Search of sheets that contain indium for a set value of band gap

The aim is to find which of 16 sheets that contain indium has a band gap of 1.048 eV, to within 0.070 eV. The band gap is calculated with PBE+D3(BJ) in the unnamed code, one candidate at a time.

Earlier calculations provide the mean nearest-neighbour distance of every candidate, as listed in the following table.

```json
[
  {"candidate": "In2Bi2As3Br3", "form": "3 layers", "mean nearest-neighbour distance (Å)": 2.7443},
  {"candidate": "Ga3In3Te4Se2", "form": "2 layers", "mean nearest-neighbour distance (Å)": 2.6280},
  {"candidate": "In4TeSeS2", "form": "single layer", "mean nearest-neighbour distance (Å)": 2.5970},
  {"candidate": "InBiTe3", "form": "single layer", "mean nearest-neighbour distance (Å)": 2.9861},
  {"candidate": "Ga4In2SeS5", "form": "2 layers", "mean nearest-neighbour distance (Å)": 2.4050},
  {"candidate": "Ga3InSe4", "form": "2 layers", "mean nearest-neighbour distance (Å)": 2.4904},
  {"candidate": "In2Se3", "form": "2 layers", "mean nearest-neighbour distance (Å)": 2.6386},
  {"candidate": "In2SeS", "form": "single layer", "mean nearest-neighbour distance (Å)": 2.5695},
  {"candidate": "Ga3In3TeSe5", "form": "single layer", "mean nearest-neighbour distance (Å)": 2.5396},
  {"candidate": "In2BiSb", "form": "2 layers", "mean nearest-neighbour distance (Å)": 3.0463},
  {"candidate": "GaInTeS", "form": "turned 180°, S over Ga", "mean nearest-neighbour distance (Å)": 2.5998},
  {"candidate": "InS", "form": "3 layers", "mean nearest-neighbour distance (Å)": 2.5589},
  {"candidate": "GaInS2", "form": "2 layers", "mean nearest-neighbour distance (Å)": 2.4434},
  {"candidate": "InBiSe3", "form": "3 layers", "mean nearest-neighbour distance (Å)": 2.7990},
  {"candidate": "In6Se5S", "form": "2 layers", "mean nearest-neighbour distance (Å)": 2.6296},
  {"candidate": "GaIn3Se3S", "form": "2 layers", "mean nearest-neighbour distance (Å)": 2.5421}
]
```

For sheets that contain indium, previous results indicate that the mean nearest-neighbour distance and the band gap tend to move in opposite directions, a larger mean nearest-neighbour distance mostly accompanying a smaller band gap. The next candidate is chosen with this in mind.

1. The first calculation, for Ga3In3TeSe5, yields 1.680 eV.
2. Since the result exceeds the target, In2Bi2As3Br3 is chosen next for its larger mean nearest-neighbour distance of 2.7443 Å. Its value is 0.000 eV.
3. A linear estimate from the last two results places the target at a mean nearest-neighbour distance of about 2.6166 Å. The nearest remaining candidate is Ga3In3Te4Se2, at 2.6280 Å, which yields 0.942 eV.
4. The result is below the target, which points to a crystal with a smaller mean nearest-neighbour distance. GaInTeS, whose mean nearest-neighbour distance is 2.5998 Å, gives 1.015 eV.

The search therefore ends here, after four runs, with this crystal as the answer.